## Screening crystals of space group Cmcm for a given longitudinal speed of sound

Which of 16 crystals of space group Cmcm has a longitudinal speed of sound of 5.64 km/s, within 0.20 km/s? The longitudinal speed of sound is calculated with PET-OMAD-S in UPET 0.3.1, one candidate at a time. The table below gives the known mean atomic mass of each candidate.

```
candidate    mean atomic mass (u)
Ga2Tl2Te3Se                 126.2
ZrSi2                        49.1
BaPb                        172.3
VInO4                        38.3
CaSn                         79.4
ZrNi                         75.0
Pd3Mo2                      102.2
AlMoB                        44.6
Mg3VN3                       23.7
LiTi2N3                      24.1
AlWB                         73.9
VGaO4                        30.8
TiAl2                        33.9
SrSn                        103.2
VAlO4                        23.7
SrSi                         57.9
```

For crystals of space group Cmcm, earlier results suggest that mean atomic mass and longitudinal speed of sound move in opposite directions: a higher mean atomic mass usually means a lower longitudinal speed of sound. This is how the candidates are chosen.

1. Candidate 1 is LiTi2N3. The calculation gives 7.91 km/s.
2. That is above the target, so the next candidate has a higher mean atomic mass: AlWB, at 73.9 u. It gives 6.27 km/s.
3. The linear estimate from the last two results is a mean atomic mass of about 93.0 u. The closest remaining candidate is Pd3Mo2 (102.2 u). It gives 5.59 km/s.

Since this lies within the tolerance, the search ends with this crystal.